The target was a density of 4.383 g/cm³ for ZnS (R3m), within 0.009 g/cm³, reached by varying the biaxial strain in the (0001) plane. The calculations used PET-OMAD-S in UPET 0.3.1. Runs were possible only at -3, -2, -1 and 0 %.

A first calculation at 0 % returned 4.208 g/cm³.
The last value came out too low. As stretching a crystal usually lowers its density, the appropriate side was clear, and -1 % produced 4.268 g/cm³.
A straight line through the two latest runs gave about -2.9 % for the target, so the next run was at -3 %, the closest available. It gave 4.387 g/cm³.
That met the target of 4.383 g/cm³ within the tolerance, which closed the search.